### Screening crystals that contain magnesium for a wanted value of the band gap

The task is to find, among 12 crystals that contain magnesium, one with a band gap of 4.41 eV ± 0.20 eV. Candidates are calculated one after another with r2SCAN in VASP.

The following values of mean nearest-neighbour distance come from earlier calculations on the candidates.

```json
[
  {"candidate": "Mg2GeO4", "structure": "P-3m1", "mean nearest-neighbour distance (Å)": 1.8493},
  {"candidate": "MgTiInC", "structure": "P-6m2", "mean nearest-neighbour distance (Å)": 2.3858},
  {"candidate": "Na5Mg", "structure": "P-62m", "mean nearest-neighbour distance (Å)": 3.5357},
  {"candidate": "CaMg2SbN", "structure": "P4/mmm", "mean nearest-neighbour distance (Å)": 2.4201},
  {"candidate": "Y2MgAu2Sn", "structure": "P3m1", "mean nearest-neighbour distance (Å)": 2.8485},
  {"candidate": "Mg2BeCd2HgTe6", "structure": "Pm", "mean nearest-neighbour distance (Å)": 2.6895},
  {"candidate": "MgHfZnSnO6", "structure": "R3", "mean nearest-neighbour distance (Å)": 2.0137},
  {"candidate": "MgSiSb2", "structure": "P3m1", "mean nearest-neighbour distance (Å)": 2.6141},
  {"candidate": "MgCd7Si4", "structure": "P-43m", "mean nearest-neighbour distance (Å)": 2.7621},
  {"candidate": "Ca3MgO4", "structure": "Pmmm", "mean nearest-neighbour distance (Å)": 2.2883},
  {"candidate": "Mg2ZnCd3O6", "structure": "P2/m", "mean nearest-neighbour distance (Å)": 2.1063},
  {"candidate": "Mg2SnO4", "structure": "spinel", "mean nearest-neighbour distance (Å)": 2.0019}
]
```

In earlier results for crystals that contain magnesium, those with a larger mean nearest-neighbour distance mostly had a smaller band gap. This trend is used to decide which candidate to try next.

The first run is for Na5Mg and gives 0.00 eV. The result lies below the target, which points to a smaller mean nearest-neighbour distance. The next candidate is MgTiInC, with 2.3858 Å, and it gives 0.00 eV. Because the last result falls short of the target, Mg2GeO4 is taken next for its smaller mean nearest-neighbour distance of 1.8493 Å. Its result is 4.22 eV. The deviation is within the tolerance. The crystal sought has therefore been found after three runs.